The task is to find, among 15 crystals that contain gallium, a crystal whose Young's modulus is 55 GPa within 6 GPa. Calculations with PET-OMAD-S in UPET treat one candidate after another.

Known from earlier work, the volume per atom of each candidate is shown below.

\begin{tabular}{lrr}
\hline
candidate & structure & volume per atom (Å³) \\
\hline
BaSrAlGa3 & P3m1 & 26.898 \\
AlGa2InSb3As & Cm & 28.636 \\
Ga2O3 & C2/m & 10.573 \\
Ca2GaPb & Amm2 & 28.201 \\
Sc3GaIn3N7 & R3m & 11.513 \\
TaGaNi2 & Heusler & 12.869 \\
AgGaS2 & P3m1 & 18.385 \\
ScAlGaBP4 & P1 & 18.742 \\
AlGa4P5 & R3m & 20.180 \\
GaIn3As3N & Pmm2 & 23.185 \\
LiGa2CuTe4 & I-4 & 27.876 \\
AlGa3SbAs2P & Pm & 23.415 \\
AlGa2In2Sb5 & R3m & 31.041 \\
CaGaSnH & P3m1 & 19.474 \\
TaGaC2 & P3m1 & 13.381 \\
\hline
\end{tabular}

For crystals that contain gallium, previous calculations show a trend: as the volume per atom rises, the Young's modulus mostly falls. A larger volume per atom therefore suggests a lower Young's modulus. The first candidate is ScAlGaBP4, with a Young's modulus of 75 GPa. The last value is too high. A larger volume per atom points to AlGa4P5, at 20.180 Å³, which gives 112 GPa. Contrary to the expectation from its volume per atom, AlGa4P5 is further from the target. We continue with this in mind. Since the value exceeds the target, BaSrAlGa3 follows, with a larger volume per atom of 26.898 Å³. It yields 65 GPa. The last two results, joined by a straight line, reach the target at a volume per atom of about 28.327 Å³. Next comes Ca2GaPb, the closest left at 28.201 Å³, which gives 57 GPa. That settles the search: this crystal is the one wanted.